Runs with r2SCAN in the unnamed code were carried out on Sn (diamond) to find the shear strain ε_xy that gives an energy above the undeformed crystal of 3.7 meV/atom, within 0.3 meV/atom. Only the settings +0.29, +0.57, +0.86, +1.14, +1.43, +1.71 and +2 % are available for the runs.

A first run was made at +0.29 %, giving 0.1 meV/atom. Because the energy rises as the crystal is deformed further, a value that is too low indicates on which side the next setting should lie. The run is therefore made with +0.86 %. It gives 1.0 meV/atom. Since the last step moved in the right direction but fell short, a run further on, at +1.43 %, was made and gave 2.8 meV/atom. The direction of the last step was correct, but it did not go far enough. At +2 %, further on, 5.4 meV/atom was obtained. As the target is enclosed by the runs at +1.43 % and +2 %, the setting +1.71 % between them was chosen. It gave 3.9 meV/atom. As the target is reached within the tolerance, the search is stopped. Five runs were made in all.